# Setting the lattice parameter a of Al2Ga2AsP3 (Pm) by adjustment of the pressure

We seek the pressure at which Al2Ga2AsP3 (Pm) attains a lattice parameter a of 6.3759 Å, within 0.0030 Å, using PET-MAD-S 1.6 calculations in UPET. Calculations are, however, available only at 0, 0.5, 1, 1.5 and 2 GPa, so the answer must be drawn from these settings alone.

The first run, at 0 GPa, gives 6.4143 Å. 0.5 GPa is the setting taken next. The reasoning is straightforward: the value is at present too high, and pressure usually shortens the lattice parameters. At 0.5 GPa the calculation gives 6.4010 Å. On a linear estimate, the target should be met at approximately 1.44 GPa. The closest setting on offer is 1.5 GPa, and there the result is 6.3755 Å. This agrees with the target of 6.3759 Å to within the tolerance, and the search ends after three runs.